Our goal is a crystal with a Debye temperature of 723 K, within 30 K, chosen from 15 crystals of two elements. The calculations use MACE-MPA-0 in MACE, and we run them for one candidate at a time.

Here are the candidates together with their mean nearest-neighbour distances, taken from earlier calculations.

```
candidate,structure,mean nearest-neighbour distance (Å)
Fe3Ni2,Immm,2.51
TiN,NiAs type,2.11
AgW3,R-3m,2.67
Mg7Ta,Fm-3m,3.10
YAl2,cubic Laves,2.95
CaEu,WC type,3.91
AuPt3,Cu3Au type,2.84
Ni3Pd,P-6m2,2.50
CoAg3,Cu3Au type,2.86
Pd5Sn,R32,2.82
SrGe4,I4/mmm,2.80
CoMo2,Fmmm,2.55
GeO,rock salt,2.39
BN,wurtzite,1.56
NbPt3,P6_3/mmc,2.82
```

Earlier results for crystals of two elements show that those with a larger mean nearest-neighbour distance mostly have a lower Debye temperature. We can use this to guide our choice among the candidates. To begin, we calculate NbPt3 and obtain a Debye temperature of 315 K. Since the value is too low, a crystal with a smaller mean nearest-neighbour distance is chosen next. This is GeO, with 2.39 Å, and it gives 372 K. Too low. So the next pick has a smaller mean nearest-neighbour distance. TiN, with 2.11 Å, gives 900 K. Here the search stops without a result. If we follow the rule that guided it and look at the values gathered so far, the mean nearest-neighbour distance we are after should be between 2.11 Å and 2.39 Å. No untried candidate sits inside those bounds. Of all the crystals we computed in three runs, TiN came closest, with a value of 900 K.